**Search over strain along [110] under uniaxial stress for a target minimum direct gap in SiGe (zinc blende)**

We look for the strain along [110] under uniaxial stress that gives SiGe (zinc blende) a minimum direct gap of 2.482 eV, to within 0.020 eV, using TASK in GPAW 26.7.0. The structures come from an earlier relaxation with HSE06, a different method from the one used here. The setup allows runs at 0, +0.75, +1.5 and +2.25 % and at no other settings.

The run at +0.75 % gives 2.649 eV. Too high so far, and the direction is unclear from a single run. We add a run at +1.5 %: 2.489 eV. That lies close enough to 2.482 eV, and the search ends after two runs.